**Target in-plane stress for BeTe (zinc blende) through adjustment of the biaxial strain in the (001) plane**

For BeTe (zinc blende), we search for the biaxial strain in the (001) plane that brings the in-plane stress to 1.184 GPa within 0.100 GPa. Each run is a PET-MAD-S 1.6 calculation in UPET. Keep in mind that calculations can be run only at -1.6, -0.8, +0.8 and +1.6 %, so the answer has to be one of these settings.

The first run, at +1.6 %, gives 1.507 GPa.

The result so far is too high, and more stretching needs more tensile stress. On that basis the search continues with +0.8 %, which returns 0.798 GPa. Neither +0.8 % nor +1.6 % gives a result within the tolerance, although the target of 1.184 GPa lies between them and they are adjacent among the available settings. The closer of the two is +1.6 %, with 1.507 GPa. Drawing a straight line between their results gives an estimate of about +1.24 % for the target.